# Screening of crystals that contain silicon for a chosen mean nearest-neighbour distance

The question here is which of 13 crystals that contain silicon has a mean nearest-neighbour distance of 2.53 Å, within 0.04 Å. I calculated the mean nearest-neighbour distance for one candidate at a time with PBE in Quantum ESPRESSO 7.5.

The search draws on the known mean atomic mass of each candidate, given in this table.

<table>
<tr><th>candidate</th><th>structure</th><th>mean atomic mass (u)</th></tr>
<tr><td>Si3GeC2</td><td>Pm</td><td>30.2</td></tr>
<tr><td>Mn6SiGeC2</td><td>P4/mmm</td><td>45.4</td></tr>
<tr><td>Si3GeO8</td><td>P-4</td><td>23.7</td></tr>
<tr><td>VSi</td><td>Pnma</td><td>39.5</td></tr>
<tr><td>HfSi2GeN4O2</td><td>P1</td><td>39.5</td></tr>
<tr><td>Si2Ge3Sn</td><td>P3m1</td><td>65.5</td></tr>
<tr><td>Ni3Ir3Si2Ge</td><td>P-6</td><td>97.9</td></tr>
<tr><td>BaSi2</td><td>P4_332</td><td>64.5</td></tr>
<tr><td>Si2Sn</td><td>I-4m2</td><td>58.3</td></tr>
<tr><td>Zn2Cd2SiGeS8</td><td>C2/m</td><td>50.9</td></tr>
<tr><td>CaIrSi3</td><td>I4mm</td><td>63.3</td></tr>
<tr><td>SiSn</td><td>wurtzite</td><td>73.4</td></tr>
<tr><td>Co3NiSi8</td><td>R-3m</td><td>38.3</td></tr>
</table>

Earlier results for crystals that contain silicon show that those with a higher mean atomic mass mostly have a larger mean nearest-neighbour distance, and I used this to guide the choice.

1. A first calculation for Si3GeC2 gave 1.98 Å.
2. As the result was below the target, the next candidate needed a higher mean atomic mass. CaIrSi3, with 63.3 u, gave 2.52 Å.

With this result inside the tolerance, this crystal is the one sought, found after two runs.